Among 8 films that contain oxygen, I want the one whose ionisation energy comes to 6.59 eV within 0.07 eV. The ionisation energy is calculated with PBE in VASP, candidate by candidate.

The mean nearest-neighbour distance of every candidate is known from earlier calculations. I list them here.

\begin{tabular}{lrrr}
\hline
candidate & crystal structure & film & mean nearest-neighbour distance (Å) \\
\hline
YTaO4(010) & C2/c & 11.1 Å & 1.9485 \\
VMnO4(001) & P2\_1/c & 4.9 Å & 1.7722 \\
MgPbO2(100) & P4/nmm & 9.6 Å & 2.1027 \\
ZrSiO4(110) & I4\_1/amd & 9.4 Å & 1.7298 \\
Zr3Ti3Se4O8(001) & – & 8 Å, Se at the surface & 2.0743 \\
TiWO4(001) & P2/c & 4.9 Å & 1.8804 \\
ZrSO(100) & P4/nmm & 9.0 Å & 2.3035 \\
TiNiO3(0001) & R-3 & 18.4 Å & 1.9004 \\
\hline
\end{tabular}

Among films that contain oxygen, a larger mean nearest-neighbour distance has mostly gone with a lower ionisation energy in earlier results, so I let the mean nearest-neighbour distance guide my choice. Run 1 is MgPbO2(100), giving 4.96 eV. That is below the target. I move to a smaller mean nearest-neighbour distance and take ZrSiO4(110) (1.7298 Å), which gives 7.79 eV. Linear estimate: a mean nearest-neighbour distance of about 1.8879 Å. Among the remaining crystals TiWO4(001) comes closest at 1.8804 Å. It gives 5.30 eV. Drawing a straight line through the last two points, I expect the target near a mean nearest-neighbour distance of 1.8024 Å. I take VMnO4(001) (1.7722 Å) and get 6.43 eV. Stopping the search. The rule I followed, together with the results so far, points to a mean nearest-neighbour distance between 1.7298 Å and 1.7722 Å for the crystal I am after. I have no untried candidate in that window. Of everything I computed, VMnO4(001) came closest, at 6.43 eV.